**Selection among crystals of two elements by bulk modulus**

The aim is to find, among 11 crystals of two elements, a crystal whose bulk modulus equals 163.9 GPa to within 8.0 GPa. Candidates are evaluated successively by optB88-vdW calculations with CP2K.

For each candidate, the formation energy has been determined in earlier calculations. These values are collected below.

| candidate | structure | formation energy (eV/atom) |
|---|---|---|
| ReTe2 | P6_3/mmc | 0.24 |
| LiAu2 | CdI2 type | -0.35 |
| TiZn3 | Cu3Au type | -0.19 |
| Si11Ge | Pmm2 | 0.01 |
| Rb3Sr | Cu3Au type | 0.11 |
| NbMo3 | P4/mmm | -0.08 |
| Ta3Nb | Fm-3m | 0.00 |
| NbN | NiAs type | -1.26 |
| ScPt3 | Cu3Au type | -1.11 |
| TaAs | WC type | -0.48 |
| NbZn3 | Cu3Au type | -0.15 |

Earlier results for crystals of two elements show that those with a higher formation energy mostly have a lower bulk modulus. This tendency guides the choice of candidates.

The first candidate is Rb3Sr, with a calculated bulk modulus of 4.2 GPa. This result is too low, so a crystal with a lower formation energy is chosen next: TaAs, with a formation energy of -0.48 eV/atom. It gives 167.2 GPa. This identifies the crystal sought, and no further candidates need to be examined.